The question is which thickness of a film with (11-20) faces brings the mean nearest-neighbour distance of TiNbN2 (P-6m2) to 2.073 Å, within 0.002 Å. Calculations with PBEsol in Quantum ESPRESSO answer it. The set of possible settings is limited to 4.4, 5.8, 7.3 and 8.7 Å.

The search starts at 7.3 Å. The result is 2.057 Å. Too low. A probe at 4.4 Å is needed to find the direction. It yields 2.026 Å. The step increased the distance to the target. The search reverses to 8.7 Å, which gives 2.073 Å. This matches the target within the tolerance. The search ends here.

All runs appear below in the order in which they were made.

```
thickness (Å),mean nearest-neighbour distance (Å)
7.3,2.057
4.4,2.026
8.7,2.073
```